Our target is a density of 6.65 g/cm³ for BaHfTi2O7 (Imma), within 0.03 g/cm³. We vary the pressure and calculate each setting with PBEsol in the unnamed code. We restrict the search to 0, 4, 8, 12 and 16 GPa, since the setup allows runs at these settings only.

Our first run uses 16 GPa and returns 7.04 g/cm³. The last run leaves the value too high. It is known that pressure raises the density. Accordingly, the next run takes 12 GPa, giving 6.92 g/cm³. Drawing a straight line through the last two results, we expect the target at about 3.0 GPa. The closest setting we can use is 4 GPa, which gives 6.66 g/cm³. The result matches 6.65 g/cm³ within the tolerance, and the search stops after three runs.